### Which pressure brings SiS2 (I-42d) to the wanted effective hole mass

At which pressure does SiS2 (I-42d) reach an effective hole mass of 1.094 mₑ, within 0.010 mₑ? I worked this out with MS1 calculations in VASP 6.6.1. Keep in mind that the calculations can only be done at 0, 1.5, 3 and 6 GPa.

At 1.5 GPa, the first result was 1.173 mₑ. Too high, but with only one run I couldn't tell which way to move. A second run at 3 GPa gave 1.089 mₑ. With that, the target of 1.094 mₑ is met within the tolerance, and the search is done. Exactly 1.094 mₑ should lie at about 2.91 GPa, interpolating between the runs.